This section searches 12 films with (10-11) faces for one whose surface energy equals 2.66 J/m², allowing a deviation of 0.09 J/m². Each candidate is calculated separately in VASP 6.6.1 with PBEsol.

The following table lists the mean nearest-neighbour distance of the candidates, taken from earlier calculations.

| candidate | crystal structure | film | mean nearest-neighbour distance (Å) |
|---|---|---|---|
| LaCu2(10-11) | P6/mmm | 5.3 Å | 2.547 |
| Y(10-11) | hcp | 8.2 Å | 3.393 |
| SrCd2As2(10-11) | P-3m1 | 6.8 Å | 2.740 |
| Hf2SeN2(10-11) | P-3m1 | 5.6 Å | 2.148 |
| Al3Ni2(10-11) | R-3m | 4.7 Å | 2.331 |
| Co6Ir(10-11) | R-3 | 4.2 Å | 2.358 |
| SrAl2Si2(10-11) | P-3m1 | 6.5 Å | 2.582 |
| Pd2Pt3(10-11) | R-3m | 9.5 Å | 2.678 |
| Mo2N(10-11) | R-3m | 9.8 Å | 2.087 |
| Ca2P(10-11) | R-3m | 10.6 Å | 2.754 |
| Te(10-11) | P3_221 | 11.6 Å | 2.874 |
| NiCu4(10-11) | R-3m | 4.3 Å | 2.407 |

Among films with (10-11) faces, a larger mean nearest-neighbour distance has generally been found to accompany a lower surface energy in earlier results. The selection of candidates is guided accordingly. Starting with Te(10-11), the calculated surface energy is 0.36 J/m². The result is below the target, which points to a crystal with a smaller mean nearest-neighbour distance. For Mo2N(10-11), with a mean nearest-neighbour distance of 2.087 Å, the value obtained is 2.60 J/m². With this result, the crystal sought has been found, the target of 2.66 J/m² having been met after two runs.